# Screening crystals of space group Pmmm for net spin moment per atom

To find which of 9 crystals of space group Pmmm has a net spin moment per atom of 1.093 μB within 0.020 μB, candidates are calculated singly with AM05 in SIESTA. Before these calculations, all structures had been relaxed with PBEsol.

Below is the density of states near the Fermi level of each candidate, taken from earlier calculations.

```
candidate,DOS within 0.2 eV of the Fermi level (states/eV per atom)
MnInNiRh,0.408
Fe3Pd4Pt,0.807
Mn2PdPt,0.467
Co2PdPt,1.209
Fe2PdPt,0.645
MnFe3Pd2Pt2,1.136
Fe3Ni4Pt,0.866
MnCo3Pd2Pt2,1.537
MnPd2Pt2Ru3,1.204
```

Earlier data on crystals of space group Pmmm show that the net spin moment per atom is mostly smaller where the density of states near the Fermi level is higher. This holds for crystals of space group Pmmm and directs the search.

A first calculation for MnFe3Pd2Pt2 yields 1.657 μB. The result exceeds the target. MnCo3Pd2Pt2, whose density of states near the Fermi level is higher at 1.537 states/eV per atom, follows and gives 1.085 μB. The search ends with this crystal, which meets the target of 1.093 μB after two runs.